## Target band gap for ZrTiO4 (I-4m2) and the biaxial strain in the (001) plane that gets there

We want the biaxial strain in the (001) plane that brings the band gap of ZrTiO4 (I-4m2) to 2.43 eV, give or take 0.01 eV. Calculations with r2SCAN, run in GPAW 26.7.0, are used to find it. These runs used structures relaxed previously with PBE. The set-up allows -1, 0, +1 and +2 % only, so any answer has to come from one of these.

First run at 0 %: 2.59 eV.

That is too high, and one run does not show which way to go, so a second run is made at +2 %. It gives 2.43 eV.

Inside the tolerance, so no further runs are needed. Two runs in all.